Mean nearest-neighbour distance of Ti2TaVSi4 (Pmmm) as a function of strain along [010] under uniaxial stress

For Ti2TaVSi4 (Pmmm), we look for the strain along [010] under uniaxial stress at which the mean nearest-neighbour distance equals 2.541 Å within a tolerance of 0.001 Å. The answer is found by running r2SCAN calculations in VASP at several settings. Because runs are possible only at -1.5, -0.75, 0, +0.75 and +1.5 %, any setting outside this list lies beyond what the data set can address.

Starting at -0.75 %, the value obtained is 2.545 Å. Being too high, this first value calls for a second run to find the direction. At +0.75 % the result is 2.537 Å. According to a linear estimate based on the last two runs, the target is reached at about 0.00 %. The nearest available setting is 0 %, where the result is 2.541 Å. This is within the tolerance of the target, so the search ended here after three runs.

For reference, the following table gives each of these runs in the sequence in which they were performed.

| strain (%) | mean nearest-neighbour distance (Å) |
|---|---|
| -0.75 | 2.545 |
| 0.75 | 2.537 |
| 0 | 2.541 |